### CoGe (P2_13): setting the maximum zone-centre phonon frequency without LO shift by means of the pressure

A search was made for the pressure at which the maximum zone-centre phonon frequency without LO shift of CoGe (P2_13) equals 320.0 cm⁻¹ to within 2.0 cm⁻¹, using PBE as implemented in Quantum ESPRESSO 7.5. Only the settings 0, 5, 10, 15 and 20 GPa can be examined, as the runs are restricted to these values.

The search begins at 0 GPa, where the value is 284.2 cm⁻¹. With the first run placed at one end of the range of settings and its result too low, the remaining candidates all lay on one side, and the following run, at 10 GPa, gave 309.7 cm⁻¹. The straight line connecting the two latest results crosses the target at about 14.0 GPa, and the nearest available choice, 15 GPa, gives 320.8 cm⁻¹. This lies within the tolerance, and the search ended there.

The runs described above are listed in the following table in the order in which they were carried out.

```
pressure (GPa)  max. phonon at Γ, no LO shift (cm⁻¹)
0                                              284.2
10                                             309.7
15                                             320.8
```